In this example we search for a value of the pressure. At that value, the Fermi velocity of NbN (rock salt) should be 8.67 ×10⁵ m/s, give or take 0.01 ×10⁵ m/s. We use PBEsol in GPAW 26.7.0 for every run. Only the following settings can be chosen for a run: 0, 1.5, 3 and 4.5 GPa.

Our starting point is 0 GPa. There the calculation gives 8.63 ×10⁵ m/s. A result that is too low at the outermost setting leaves only one direction open. The subsequent run therefore used 1.5 GPa, for which the value was 8.67 ×10⁵ m/s. That is what we wanted. The target of 8.67 ×10⁵ m/s is reached within the tolerance, and the search ends after two runs.